# Matching a target minimum direct gap among crystals that contain aluminium

The task is to find, among 15 crystals that contain aluminium, one with a minimum direct gap of 0.52 eV ± 0.10 eV. Candidates are calculated one by one with LDA in SIESTA 5.4.2. All calculations start from structures relaxed with PBE.

For all candidates the mean atomic mass is known in advance.

```
candidate               mean atomic mass (u)
YSc2AlN4 (Cm)                             33
ScAl3B2N6 (P3m1)                          19
Al3Ga2AsP4 (R3m)                          42
Sr4TaNbAl2O12 (I4/mmm)                    44
AlInCu2Se4 (P-3m1)                        73
HfAl2PbO6 (P-3m1)                         54
Al2InN3 (P3m1)                            35
Mg4NbAlO8 (I-4)                           25
AlIn5N6 (Cm)                              57
AlBiO3 (R3c)                              57
AlIn2N3 (Cmc2_1)                          50
Al3Ga2As5 (R3m)                           60
Al2Ga3In3N8 (Cm)                          45
Li2AlGaO4 (C2/m)                          22
Sc2AlInN4 (C2/m)                          36
```

The candidates are crystals that contain aluminium. In earlier results for such crystals, a higher mean atomic mass mostly went with a smaller minimum direct gap. This rule guides the search.

The first calculation, for HfAl2PbO6, gives 1.55 eV. The result is above the target, so a crystal with a higher mean atomic mass comes next. This is AlInCu2Se4, with 73 u. Its result is 0.59 eV. This is the crystal sought. The search took two runs.